Searching among crystals of two elements for a target density

Here the search runs over 17 crystals of two elements, seeking a density of 7.272 g/cm³ within 0.300 g/cm³. We compute one candidate at a time, with LDA in VASP 6.6.1.

The candidates and their known mean atomic masses are as follows.

\begin{tabular}{lr}
\hline
candidate & mean atomic mass (u) \\
\hline
CeTe (zinc blende) & 133.9 \\
Ge7C (R3) & 65.1 \\
CdCo (P6/mmm) & 85.7 \\
CaAg3 (I4/mmm) & 90.9 \\
GaIn3 (Fm-3m) & 103.5 \\
AlAs (wurtzite) & 51.0 \\
Mg2Ni (P6\_222) & 35.8 \\
MgO (rock salt) & 20.2 \\
TaNb3 (Fm-3m) & 114.9 \\
MgTi (WC type) & 36.1 \\
LiO (P6\_3/mmc) & 11.5 \\
MgB2 (P6/mmm) & 15.3 \\
CaCd2 (I4/mmm) & 88.3 \\
TaW (Cmmm) & 182.4 \\
In2O3 (R-3c) & 55.5 \\
Sn3N4 (P31c) & 58.9 \\
GdSc (CsCl type) & 101.1 \\
\hline
\end{tabular}

We choose with a rule drawn from earlier results for crystals of two elements: a higher mean atomic mass mostly means a higher density.

1. We start with TaW, whose density comes out as 18.640 g/cm³.
2. That is too high, so next we take a crystal with a lower mean atomic mass: In2O3, whose mean atomic mass is 55.5 u. It gives 7.410 g/cm³.

This result is within the tolerance of the target value, so the search stops, having needed two runs.